Control of formation energy in Cs2AgAuCl6 (I4/mmm) by share of Cl replaced by Br

We determine the share of Cl replaced by Br at which the formation energy of Cs2AgAuCl6 (I4/mmm) reaches −1.313 eV/atom to within 0.006 eV/atom, using r2SCAN calculations in VASP. The search is restricted to the discrete settings 0, 33.3, 50, 83.3 and 100 %.

An initial run at 100 % yields −1.200 eV/atom. With the extreme setting yielding an excessive value in the first run, the remaining candidates all lie on a single side. The subsequent calculation at 50 % returns −1.254 eV/atom. Moving further in the same direction, to 33.3 %, is required, as the last step did not go far enough. The result is −1.276 eV/atom. A linear estimate from the two latest runs gives approximately 5 %. Running at the nearest available setting, 0 %, yields −1.315 eV/atom. The result agrees with −1.313 eV/atom to within the tolerance, so the search ends here, after four runs in total.